## ZrHf4NbN6 (P3m1): reaching a target mean nearest-neighbour distance by varying the biaxial strain in the (0001) plane

For ZrHf4NbN6 (P3m1), we look for the biaxial strain in the (0001) plane that brings the mean nearest-neighbour distance to 2.2308 Å, allowing a tolerance of 0.0020 Å. Each run is a PET-OMat-S calculation in UPET. The settings open to us are limited to -3, -1.5, 0, +1.5 and +3 %, so only these can be considered.

We start with 0 % and obtain 2.2481 Å. We know that stretching a crystal usually moves its atoms apart. With the current value too high, this points to -1.5 % as the next setting, and the run there gives 2.2373 Å. A linear estimate from the last two runs points to about -2.4 %. The nearest setting we can use is -3 %, and it gives 2.2271 Å. At this point the search stops. The results for -3 % and -1.5 %, two adjacent settings, enclose the target of 2.2308 Å, but neither is within the tolerance, and no setting lies between them. Of the two, -3 % comes closest with 2.2271 Å. Interpolating linearly, one would expect the target near -2.5 %.